Which of the films with (11-20) faces reaches a wanted ionisation energy

Among 15 films with (11-20) faces, I search for an ionisation energy of 4.00 eV within 0.20 eV, using TPSS in VASP 6.6.1 for one candidate after another. All structures come from an earlier relaxation with PBEsol.

The table gives the band gap of each candidate, taken from earlier calculations.

| candidate | crystal structure | film | band gap (eV) |
|---|---|---|---|
| Ag2IBr(11-20) | R3m | 8.9 Å | 1.9 |
| Pb2SeS(11-20) | P3m1 | 4.2 Å | 1.4 |
| BeCdSeS(11-20) | R3m | 7.7 Å | 2.5 |
| GaAlP2(11-20) | P3m1 | 5.8 Å | 1.2 |
| SnPbSeS(11-20) | R3m | 8.4 Å | 1.0 |
| AlGaO3(11-20) | R3m | 10.8 Å | 2.5 |
| Ga3AlAs4(11-20) | P3m1 | 10.0 Å | 1.3 |
| SrMg2Bi2(11-20) | P-3m1 | 9.6 Å | 0.9 |
| BN(11-20) | wurtzite | 12.7 Å | 4.2 |
| CsKPtC2(11-20) | – | 10 Å, Cs at the surface | 0.9 |
| Al2PN(11-20) | R3m | 6.9 Å | 1.5 |
| MgZn3Se2S2(11-20) | P3m1 | 9.8 Å | 2.5 |
| Al3AsP2(11-20) | P3m1 | 9.8 Å | 0.9 |
| MgCd2S3(11-20) | P3m1 | 4.1 Å | 2.8 |
| RbKPtC2(11-20) | – | 10 Å, Rb at the surface | 0.8 |

Earlier results for films with (11-20) faces show that those with a larger band gap mostly have a higher ionisation energy. I used this to choose among the candidates.

For GaAlP2(11-20), the first candidate, I get 5.75 eV. To bring the value down, I pick RbKPtC2(11-20), with a smaller band gap (0.8 eV), and get 1.84 eV. From a straight line through the last two points, the target should lie at a band gap of about 1.0 eV. Among the remaining crystals, SnPbSeS(11-20) at 1.0 eV is closest. It gives 4.43 eV. Since the value is above the target, I choose SrMg2Bi2(11-20), whose band gap is smaller at 0.9 eV. Its result is 4.00 eV. SrMg2Bi2(11-20) gives 4.00 eV and so meets the target of 4.00 eV, after four runs in all.